The question is which of 8 crystals that contain titanium has a band gap of 2.529 eV, within 0.100 eV. I calculated the band gap for one candidate at a time, with AM05+U in VASP 6.6.1. The geometries come from an earlier relaxation with PBE. That is not the method behind the values here.

This table lists the known mean atomic mass of every candidate.

| candidate | structure | mean atomic mass (u) |
|---|---|---|
| La2TiBiO6 | P4/mmm | 63.1 |
| Sc2TiBiO6 | R32 | 44.3 |
| Ba2HfTiO6 | P4/mmm | 59.7 |
| Ba2TiSnO6 | P4/mmm | 53.7 |
| ZrTiO4 | I-4m2 | 33.8 |
| HfTiWMoO8 | Pmmm | 52.8 |
| ZrHfTi2O8 | C222 | 41.1 |
| Ba2TiPbO6 | P4/mmm | 62.6 |

Among crystals that contain titanium, a higher mean atomic mass mostly goes with a smaller band gap. That is what earlier results show. It guided my choice here.

La2TiBiO6 came first. Its band gap is 0.000 eV. That is too low. So the next candidate has a lower mean atomic mass: ZrHfTi2O8, at 41.1 u. It gives 2.534 eV. That settles it, after two runs in total.